The search covers 11 crystals of space group Cmmm that contain rhenium, and ends when a candidate with a maximum zone-centre phonon frequency without LO shift of 268 cm⁻¹, within 20 cm⁻¹, is found. Each PET-OMat-S calculation is done in UPET. For reference, the table below lists the mean nearest-neighbour distance of every candidate from previous calculations.

```json
[
  {"candidate": "YOs2ReSi2", "mean nearest-neighbour distance (Å)": 2.5797},
  {"candidate": "YRh2ReSi2", "mean nearest-neighbour distance (Å)": 2.5536},
  {"candidate": "Re3MoO12", "mean nearest-neighbour distance (Å)": 1.8900},
  {"candidate": "YIr2ReSi2", "mean nearest-neighbour distance (Å)": 2.5697},
  {"candidate": "TaRe", "mean nearest-neighbour distance (Å)": 2.7484},
  {"candidate": "AlRe2B2", "mean nearest-neighbour distance (Å)": 2.1291},
  {"candidate": "Re2MoO9", "mean nearest-neighbour distance (Å)": 1.8937},
  {"candidate": "NbRe", "mean nearest-neighbour distance (Å)": 2.7684},
  {"candidate": "VRe3", "mean nearest-neighbour distance (Å)": 2.6148},
  {"candidate": "YFe2ReSi2", "mean nearest-neighbour distance (Å)": 2.4983},
  {"candidate": "ReW2S6O3", "mean nearest-neighbour distance (Å)": 2.1364}
]
```

Candidates are picked using a trend seen in earlier results for crystals of space group Cmmm that contain rhenium, where a larger mean nearest-neighbour distance mostly goes with a lower maximum zone-centre phonon frequency without LO shift. The first calculation, for Re2MoO9, gives a maximum zone-centre phonon frequency without LO shift of 764 cm⁻¹. The value is above the target. The next candidate has a larger mean nearest-neighbour distance: VRe3, at 2.6148 Å, which gives 260 cm⁻¹. This is the crystal that matches 268 cm⁻¹, so the search finishes here.